Among 10 crystals that contain cadmium, one with a minimum direct gap of 4.2 eV, within 0.1 eV, is wanted. Calculations with LDA (VWN) in FLEUR MaX-R8.1 treat one candidate at a time. The structures used here come from an earlier relaxation with PBE. The mean atomic mass of every candidate is already known. The table lists it.

```
candidate                  mean atomic mass (u)
Cd2SeS (P3m1)                             83.96
Zn5CdS6 (P3m1)                            52.64
CsCdBr3 (P6_3/mmc)                        97.01
Cd2Pb2Se3S (Pm)                          113.52
MgCdSeS (Pmm2)                            61.94
CdSe (wurtzite)                           95.69
RbCdF3 (cubic perovskite)                 50.97
KCdF3 (cubic perovskite)                  41.70
Cd3SnSe2S2 (P3m1)                         84.75
CsCdF3 (cubic perovskite)                 60.46
```

Among crystals that contain cadmium, a higher mean atomic mass has in earlier results mostly gone together with a smaller minimum direct gap. The search draws on this tendency.

Starting with Cd3SnSe2S2, we obtain 0.7 eV.

The result falls short of the target. We therefore turn to KCdF3, whose mean atomic mass of 41.70 u is lower. Its value is 4.2 eV.

This value is close enough to the target of 4.2 eV. The search among the crystals ends here.